For Si5SnC6 (Cm), I look for the biaxial strain in the (001) plane at which the density comes to 4.033 g/cm³, within 0.009 g/cm³, using PET-OMAD-S in UPET 0.3.1. Keep in mind that the setup allows -1.2, 0, +1.2 and +2.4 % and nothing else.

At 0 %, the first run comes out at 4.091 g/cm³. So far the value comes out too high. I choose +2.4 % next because stretching a crystal usually lowers its density, and it gives 3.971 g/cm³. Drawing a straight line through the last two results, I expect the target near +1.2 %. I run the nearest available setting, +1.2 %, and get 4.029 g/cm³. It falls within the tolerance, which ends the search after three runs.